## Matching a wanted bulk modulus within crystals with the rock-salt structure

The question is which of 12 crystals with the rock-salt structure has a bulk modulus of 192.6 GPa, within 9.0 GPa. I calculated the bulk modulus one candidate at a time with MACE-MPA-0 in MACE 0.3.16. For each candidate, the mean nearest-neighbour distance is known from earlier calculations and is shown below.

\begin{tabular}{lr}
\hline
candidate & mean nearest-neighbour distance (Å) \\
\hline
LaAs & 3.1016 \\
SnSe & 3.0229 \\
YAs & 2.9219 \\
ScN & 2.2582 \\
ZrN & 2.3048 \\
ScSe & 2.7296 \\
TiN & 2.1199 \\
HfN & 2.2668 \\
TiSi & 2.5254 \\
LiBr & 2.7637 \\
AlTe & 2.9389 \\
SiC & 2.0446 \\
\hline
\end{tabular}

In earlier results for crystals with the rock-salt structure, the ones with a larger mean nearest-neighbour distance mostly had a lower bulk modulus, which is what I used here.

1. First I calculated SnSe and got 47.7 GPa.
2. The value is too low, so TiSi is tried next for its smaller mean nearest-neighbour distance of 2.5254 Å. It gives 113.5 GPa.
3. That is too low. The next candidate has a smaller mean nearest-neighbour distance. It is ScN, at 2.2582 Å, and it gives 190.8 GPa.

That matches 192.6 GPa, so this is the crystal I was after, found in three runs.